The question is at which biaxial strain in the (001) plane the band gap of SnO2 (P4_2/mnm) reaches 0.873 eV, within 0.010 eV. I answered it with PBE calculations in Elk 10.4.9. The crystal structures had been relaxed with PBEsol before these calculations. The setup allows runs at -1, 0, +1 and +2 % and at no other settings.

I started at 0 %, which gives 0.961 eV. The value is too high. With only one run the direction is unknown, so I tried +1 %, which gives 0.876 eV. This lies within the tolerance of the target, which ends the search.